Determination of the biaxial strain in the (10-10) plane that yields a target static permittivity in RbLaS2 (R-3m)

At which biaxial strain in the (10-10) plane does the static permittivity of RbLaS2 (R-3m) come to 11.52, within 0.04? This is determined from r2SCAN calculations carried out in the unnamed code. Within the present scheme, calculations are possible exclusively at -2.4, -1.2, 0, +1.2 and +2.4 %.

The search begins at +1.2 %, where the value is 12.23.

The value exceeds the target. Since one run does not indicate the direction of change, a second calculation is made at -1.2 %. It gives 11.59.

The change was in the right direction but insufficient, so the next run is made further on, at -2.4 %. It yields 11.41.

Between -2.4 % and -1.2 %, two neighbouring settings, the result passes through the target value of 11.52, yet neither setting gives a result within the tolerance. -1.2 % is the closer of the two, with 11.59. By linear interpolation, the target would be reached at about -1.7 %.